For GeO2 (rutile), the pressure is varied until the lattice parameter c is within 0.001 Å of 2.881 Å. All runs use PBEsol in VASP. The permitted settings are 0, 1.5, 3 and 6 GPa. No other values can be requested.

At 0 GPa, the first calculation yields 2.887 Å. The current value is too high. Since pressure usually shortens the lattice parameters, the next setting is 3 GPa, which gives 2.881 Å. That lies within the tolerance, so no further runs are made.